Which of 14 crystals of space group P4/nmm has a transverse speed of sound of 2.6 km/s, within 0.1 km/s? The transverse speed of sound is calculated for one candidate at a time with SevenNet-l3i5 in SevenNet 0.13.0. The volume per atom of each candidate, known from earlier calculations, is listed below.

| candidate | volume per atom (Å³) |
|---|---|
| ZrHfN2 | 11.975 |
| LiAlSi | 17.972 |
| Sc2TaNbRu4 | 16.210 |
| Mg3SiO5 | 10.760 |
| ReMoO6 | 14.180 |
| Mg2TeSe | 23.815 |
| MnAlSn | 17.099 |
| MnAlPb | 18.414 |
| ThTeO | 22.015 |
| ZrNbC2 | 12.332 |
| LaZnSbO | 21.807 |
| MgCdO2 | 11.862 |
| ThSO | 17.933 |
| ThSeO | 19.352 |

Earlier results for crystals of space group P4/nmm show that those with a larger volume per atom mostly have a lower transverse speed of sound, which guides the choice of candidates.

1. The first calculation, of MgCdO2, yields 3.1 km/s.
2. Too high, so the search turns to a larger volume per atom, choosing ReMoO6 (14.180 Å³), which gives 3.6 km/s.
3. ReMoO6 moves the result away from the target, so more than volume per atom matters. To lower the result, MnAlPb, with a larger volume per atom of 18.414 Å³, is calculated next: 1.9 km/s.
4. A straight line through the last two results puts the target at a volume per atom of about 16.671 Å³. Of those left, MnAlSn comes nearest (17.099 Å³) and gives 2.5 km/s.

This crystal is therefore the one sought, and the search ends.